Which of the films with (10-10) faces meets the ionisation energy requirement

The task is to find which of 9 films with (10-10) faces has an ionisation energy of 5.65 eV, within 0.07 eV. We calculate the ionisation energy one candidate at a time with r2SCAN in VASP 6.6.1.

The table below lists the band gap of each candidate from earlier calculations.

```
candidate         crystal structure    film  band gap (eV)
BeS(10-10)                 wurtzite  11.8 Å           3.98
InAs(10-10)                wurtzite  14.9 Å           0.72
ZnO(10-10)                 wurtzite   5.6 Å           1.66
CaAs(10-10)                   P-62m   4.5 Å           0.38
Mg4PBr5(10-10)                P-62m   6.8 Å           3.12
ZnHgS2(10-10)                P6_3mc   3.4 Å           1.70
ScAl2GaO6(10-10)              P-3m1  10.9 Å           2.99
LiGaPb2O6(10-10)              P-31m  14.0 Å           0.53
Pb6Te5Se(10-10)               P-3m1  11.7 Å           0.72
```

Among films with (10-10) faces, those with a larger band gap mostly have a higher ionisation energy, according to earlier results. We use this to choose the next candidate.

First, CaAs(10-10) yields 2.84 eV. To raise the value, we pick a crystal with a larger band gap, Mg4PBr5(10-10) at 3.12 eV. It gives 5.95 eV. The straight line through the two latest results hits the target near a band gap of 2.86 eV. ScAl2GaO6(10-10), at 2.99 eV, is the nearest remaining choice and returns 6.23 eV. Contrary to the guiding rule, ScAl2GaO6(10-10) lands further from the target. The band gap does not decide the outcome alone, and we go on. To bring the value down, we pick a crystal with a smaller band gap, ZnHgS2(10-10) at 1.70 eV. It gives 5.64 eV. This crystal meets the target of 5.65 eV, so the search ends after four runs.